The goal is to find the shear strain between [001] and [100] at which the mean nearest-neighbour distance for SiGe7 (Amm2) comes to 2.418 Å, within 0.001 Å. I ran r2SCAN calculations in GPAW at several settings. Keep in mind that runs are only possible at 0, +2.25, +4.5 and +6.75 %, so the answer has to be one of those settings.

Starting at 0 %, the result is 2.433 Å. Since the first run used an extreme setting and its value was too high, the search can only move one way from there. The next run, with +2.25 %, gave 2.427 Å. That moved the right way but not far enough, so the next run is further on, at +4.5 %. It gives 2.418 Å. That's within the tolerance, so the search is done.

Below is the full list of runs, in the same order as they were carried out.

| strain (%) | mean nearest-neighbour distance (Å) |
|---|---|
| 0 | 2.433 |
| 2.25 | 2.427 |
| 4.5 | 2.418 |